## Locating the pressure at which CaH2 (fluorite) reached the desired density

Calculations with PBEsol in VASP were made to find at which pressure the density of CaH2 (fluorite) would come to 1.966 g/cm³, with a tolerance of 0.008 g/cm³. Calculations could be performed at 0, 1.5, 3 and 4.5 GPa, and at these settings alone.

The value obtained in the first run, at 0 GPa, was 1.808 g/cm³. The current result was too low. As pressure raises the density, the setting was moved to 1.5 GPa, where the value came out at 1.864 g/cm³.

By a linear estimate through the last two points, the target lay at about 4.2 GPa. At 4.5 GPa, the nearest setting that could be used, the result was 1.964 g/cm³. This was within the tolerance: 4.5 GPa gave 1.964 g/cm³, and the target of 1.966 g/cm³ was reached after three runs.